Data on SiGe5Sn4 (Imm2): mean nearest-neighbour distance versus strain along [010] under uniaxial stress

The search described below seeks the strain along [010] under uniaxial stress at which SiGe5Sn4 (Imm2) has a mean nearest-neighbour distance of 2.577 Å, within 0.001 Å, with every run done with MACE-MPA-0 in MACE 0.3.16. Runs are available at -1.5, 0, +1.5 and +3 % and at no other settings, which means the setting in question can only be one of these.

The first run, at 0 %, gives 2.569 Å. It is known that stretching a crystal usually moves its atoms apart. With the current value too low, this pointed the search toward +1.5 %, and the run there gave 2.575 Å. Since the step was in the right direction yet too small, the next setting, +3 %, lies further on. It gives 2.581 Å. The search ended without a setting inside the tolerance. Between the neighbouring settings +1.5 % and +3 %, the results bracket 2.577 Å, yet both miss it by too much. The closest is +1.5 % with 2.575 Å, while linear interpolation places the target near +2.0 %.